Finding a target density among crystals that contain gallium

We look for a crystal with a density of 5.248 g/cm³ within 0.050 g/cm³ among 11 crystals that contain gallium. Each candidate gets its own MACE-MPA-0 calculation in MACE. For each candidate, the mean atomic mass is already known:

```json
[
  {"candidate": "AlGa2InAs2N2", "structure": "Pm", "mean atomic mass (u)": 57},
  {"candidate": "GaB3SbP3", "structure": "R3m", "mean atomic mass (u)": 40},
  {"candidate": "AlGa3Sb3As", "structure": "P3m1", "mean atomic mass (u)": 85},
  {"candidate": "GaIn3Sb4", "structure": "Amm2", "mean atomic mass (u)": 113},
  {"candidate": "AlGaCu2O4", "structure": "P-6m2", "mean atomic mass (u)": 36},
  {"candidate": "GaIn3As4", "structure": "P3m1", "mean atomic mass (u)": 89},
  {"candidate": "GaInCu2O4", "structure": "P2/m", "mean atomic mass (u)": 47},
  {"candidate": "ScAl2GaN4", "structure": "P-42m", "mean atomic mass (u)": 28},
  {"candidate": "TiAl2GaO6", "structure": "R3", "mean atomic mass (u)": 27},
  {"candidate": "VGaO4", "structure": "Cmmm", "mean atomic mass (u)": 31},
  {"candidate": "ZnAl3GaCdO8", "structure": "R3m", "mean atomic mass (u)": 33}
]
```

We let earlier results guide the choice: for crystals that contain gallium, the density is mostly higher where the mean atomic mass is higher. The search begins with GaIn3Sb4 and obtains 5.424 g/cm³. The value lies above the target, so the next candidate has a lower mean atomic mass: GaIn3As4 at 89 u, giving 5.223 g/cm³. The result satisfies the target 5.248 g/cm³, so the search ends here. It takes two runs.